Picking a crystal by its estimated Vickers hardness from crystals that contain indium

Which of 14 crystals that contain indium has an estimated Vickers hardness of 6.6 GPa, within 0.1 GPa? I calculate the estimated Vickers hardness with PET-OMat-S in UPET, one candidate at a time.

Earlier calculations give the formation energy for each candidate, as listed here.

```
candidate	formation energy (eV/atom)
In2BP3 (I-4m2)	0.0454
In2SbP (R3m)	-0.1158
Ga3In4AsP6 (Cm)	-0.2886
GaIn5Sb5As (Cm)	-0.1160
Ga4InSb2As3 (Imm2)	-0.2067
AlInAsP (Pmm2)	-0.3744
InAs (wurtzite)	-0.2323
In4SbAsP2 (Amm2)	-0.1675
Al2Ga2InP5 (R3m)	-0.4460
GaIn3Sb4 (P-43m)	-0.1098
Al3GaIn2As6 (P3m1)	-0.3443
In5As2P3 (I-4m2)	-0.2268
Ga4InAs5 (R3m)	-0.2943
In3AsP2 (C222_1)	-0.2285
```

In earlier results for crystals that contain indium, the formation energy and the estimated Vickers hardness mostly move in opposite directions: a higher formation energy usually means a lower estimated Vickers hardness. I let this guide the search. I start with InAs. The calculation gives 3.8 GPa. Since the value is too low, I move to Al2Ga2InP5, whose formation energy is lower at -0.4460 eV/atom. The result is 6.6 GPa. With this result I have found the crystal I was looking for.